Calculations with PBE, carried out in VASP 6.6.1, are used to find the biaxial strain in the (001) plane that brings the strain normal to the plane of AlNi (CsCl type) to -1.571 %, within 0.200 %. Calculations are available only at the following settings: -1.5, -0.75, +0.75 and +1.5 %.

Starting at +0.75 % yields -0.788 %. Given that a crystal that is stretched in a plane usually gets thinner across it, and that the present result is too high, the search continues with +1.5 %. The value there is -1.570 %. With that, the result lies within the tolerance, and the search stops after two runs.